We're looking among 11 crystals of space group I4/mmm for one with a maximum zone-centre phonon frequency without LO shift of 585 cm⁻¹, to within 10 cm⁻¹. We work through them one by one, using PBEsol in the unnamed plane-wave code. Here's the mean atomic mass of each candidate, which we already know:

| candidate | mean atomic mass (u) |
|---|---|
| In2Sn3O6 | 62.0 |
| V2In | 72.2 |
| YAg2B2C | 56.4 |
| ZrRu2Si2 | 69.9 |
| TaNb2 | 122.3 |
| NaLi4F5 | 14.6 |
| Cu2AgPt | 107.5 |
| Al3Fe4 | 43.5 |
| Zn4Ni | 64.0 |
| MnCo5Pd2 | 70.3 |
| NbAl3 | 43.5 |

Earlier results for crystals of space group I4/mmm show that those with a higher mean atomic mass mostly have a lower maximum zone-centre phonon frequency without LO shift. We can use that to guide the choice. Starting with Al3Fe4, the result is 378 cm⁻¹. Since the result is below the target, we pick NaLi4F5 with its lower mean atomic mass of 14.6 u. That gives 592 cm⁻¹. So this is the crystal we were looking for.